### A search among crystals with the spinel structure for a given lattice parameter a

The question is which of 17 crystals with the spinel structure has a lattice parameter a of 10.8713 Å, within 0.0900 Å. The lattice parameter a is calculated with CHGNet 0.3.0 in the chgnet package, one candidate at a time. Already known for each candidate is the mean atomic mass, listed as follows.

```json
[
  {"candidate": "MgGa2O4", "mean atomic mass (u)": 33},
  {"candidate": "CuRh2O4", "mean atomic mass (u)": 48},
  {"candidate": "In2CdO4", "mean atomic mass (u)": 58},
  {"candidate": "MgFe2O4", "mean atomic mass (u)": 29},
  {"candidate": "MgCr2O4", "mean atomic mass (u)": 27},
  {"candidate": "Cr2CuSe4", "mean atomic mass (u)": 69},
  {"candidate": "Co2CuS4", "mean atomic mass (u)": 44},
  {"candidate": "GeNi2O4", "mean atomic mass (u)": 36},
  {"candidate": "Ti2MnO4", "mean atomic mass (u)": 31},
  {"candidate": "Na2WO4", "mean atomic mass (u)": 42},
  {"candidate": "Al2CoO4", "mean atomic mass (u)": 25},
  {"candidate": "FeNi2S4", "mean atomic mass (u)": 43},
  {"candidate": "ZnCr2S4", "mean atomic mass (u)": 43},
  {"candidate": "CuRh2Se4", "mean atomic mass (u)": 84},
  {"candidate": "FeAl2O4", "mean atomic mass (u)": 25},
  {"candidate": "CaBi2O4", "mean atomic mass (u)": 75},
  {"candidate": "Cr2CdSe4", "mean atomic mass (u)": 76}
]
```

In crystals with the spinel structure, as earlier results show, the lattice parameter a mostly rises with the mean atomic mass, being larger where the mean atomic mass is higher, and the choice follows this.

For Al2CoO4, the first candidate, the lattice parameter a comes out as 8.1866 Å. This result is too low, so a crystal with a higher mean atomic mass is taken next: Cr2CdSe4, with a mean atomic mass of 76 u. It gives 10.8666 Å. The result for Cr2CdSe4, 10.8666 Å, lies within the tolerance, and the search ends after two runs.